Among 14 crystals of space group P1, one with a density of 5.57 g/cm³ is sought. The tolerance is 0.10 g/cm³. Calculations run one by one with UPET 0.3.1 and PET-MAD-S 1.6. The candidates and their known mean atomic masses are listed below.

| candidate | mean atomic mass (u) |
|---|---|
| Ga3In2AsN4 | 57.0 |
| Li4H4SeSO10 | 15.1 |
| Li2ZnGeTe2Se2 | 70.6 |
| Al2GaInSb4 | 90.7 |
| HfSn3TeSe2S5 | 81.7 |
| Zn3Cd3Te4SeS | 96.2 |
| ZnAu2GeTe2Se2 | 118.1 |
| ZnCu2GeTe2Se2 | 84.8 |
| Si10Ge5Sn | 47.7 |
| In10Sb3As6P | 99.7 |
| ZnAg2GeTe2Se2 | 95.9 |
| Al3In3Sb2AsP3 | 69.7 |
| ZnCu2SnSe3S | 72.5 |
| Nb2AsP | 72.9 |

For crystals of space group P1, the mean atomic mass and the density tend to rise together. A higher mean atomic mass usually means a higher density. The search uses this pattern.

The calculation for Al2GaInSb4 comes first. Its density is 4.92 g/cm³.

The value is too low. The search moves to a higher mean atomic mass. For In10Sb3As6P, with 99.7 u, the result is 5.53 g/cm³.

With this result the search is complete after two runs. This crystal is the answer.